### Exercise: adjusting the biaxial strain in the (100) plane to set the strain normal to the plane of Ti4CN3 (Cmmm)

Using tblite with GFN1-xTB, we search for the biaxial strain in the (100) plane at which the strain normal to the plane of Ti4CN3 (Cmmm) equals -0.853 % within 0.080 %. The set of available settings is limited to -1, -0.5, +0.5 and +1 %.

The first calculation is made at +0.5 % and gives -0.417 %. Our value is too high. It is known that a crystal that is stretched in a plane usually gets thinner across it, so the search continues with +1 %. This gives -0.806 %. This result is close enough to the target, so no further runs are needed.